Here the biaxial strain in the (0001) plane is varied until the mean nearest-neighbour distance of Mo2SeS3 (P-3m1) lies within 0.0010 Å of 2.4357 Å. Every run uses LDA and the program SIESTA. Runs are available at 0, +1, +2 and +3 % only, so the answer must be sought among these settings.

The opening run is made at 0 %, and it returns 2.4141 Å. It is known that stretching a crystal usually moves its atoms apart. With the present result too low, that points us towards +2 %, and the calculation there gives 2.4278 Å. Drawing a straight line through the two most recent results, we expect the target near +3.2 %. We therefore run at +3 %, the closest setting to hand, and obtain 2.4353 Å. The value is now close enough to 2.4357 Å, and no further runs are needed.